We search for the pressure that brings the volume per atom of YSc2InO6 (R32) to 11.736 Å³ within 0.050 Å³, using PBEsol in VASP. Runs are available at 0, 4, 8 and 16 GPa and at no other setting.

At 0 GPa, the first calculation yields 12.286 Å³. It is known that pressure lowers the volume per atom. As the present result is too high, the search continues with 4 GPa and finds 11.983 Å³. A straight line through the last two runs reaches the target at about 7.3 GPa. The nearest available setting, 8 GPa, gives 11.716 Å³. The result lies within the tolerance, which ends the search after three runs.